The task is to find the thickness of a film with (111) faces at which Ag (fcc) has a mean nearest-neighbour distance of 2.846 Å, within 0.001 Å. The calculations are carried out with MEAM in LAMMPS 22 Jul 2025. The runs are restricted to 7.2, 12, 16.8 and 21.5 Å, and no other settings can be used.

We start at 16.8 Å, which gives 2.855 Å.

That value is too high, but a single run does not show in which direction to move. A second run at 12 Å gives 2.846 Å. This is within the tolerance, so the search stops here.